To find the pressure for which the minimum direct gap of CaS (rock salt) equals 2.881 eV within 0.006 eV, we run a series of PBEsol calculations in Quantum ESPRESSO 7.5. Runs are only possible at the following settings: 0, 1, 2 and 4 GPa.

Our first run is at 2 GPa and gives 2.942 eV.
Since the result is too high and the direction is not yet known, a second run at 0 GPa is needed. It yields 3.004 eV.
From a linear estimate based on the last two runs, the target lies at about 4.0 GPa. Running at 4 GPa, the nearest available setting, yields 2.882 eV.
That is within the tolerance, so the search stops here.